# Search over biaxial strain in the (010) plane for a target volume per atom in Sb3O7F (Cmmm)

At which biaxial strain in the (010) plane does the volume per atom of Sb3O7F (Cmmm) come to 12.851 Å³, within 0.030 Å³? We answer this with PET-OMat-S runs in UPET 0.3.1. The only settings we can calculate are -1, 0, +1 and +2 %.

First run at 0 %: 12.438 Å³.

The value so far is too low. Since stretching a crystal usually gives it more volume, the next run moves to +2 %, which gives 12.852 Å³.

This is within the tolerance, so the search stops here.